## Target mean nearest-neighbour distance of ZrTi4N5 (Immm): search over the pressure

The mean nearest-neighbour distance of ZrTi4N5 (Immm) is to be brought to 2.062 Å, within 0.001 Å, by choosing the pressure. Calculations use GFN1-xTB in tblite. Only the settings 0, 1.5, 3 and 6 GPa are available for calculation.

The search starts at 1.5 GPa, which gives 2.075 Å. The last result was too high. The relevant physical fact is that pressure usually brings the atoms closer together. Accordingly, 3 GPa was chosen next. This run gave 2.070 Å.

A linear estimate gives about 5.4 GPa. The nearest setting that can be used is 6 GPa. It gives 2.062 Å. This result matches the target of 2.062 Å within the tolerance. The search ends here, after three runs.